Thickness of a film with (110) faces and the electron affinity of MgO (rock salt)

r2SCAN calculations in the unnamed plane-wave code locate the thickness of a film with (110) faces that gives MgO (rock salt) an electron affinity of 2.088 eV, within 0.004 eV. We can run calculations only at 6, 10.4, 14.9 and 19.3 Å.

The search begins at 10.4 Å, which gives 2.138 eV.
The value exceeds the target. A single run gives no direction, so we try 14.9 Å next and get 2.086 eV.
This lies within the tolerance around the target of 2.088 eV, so the search stops after two runs.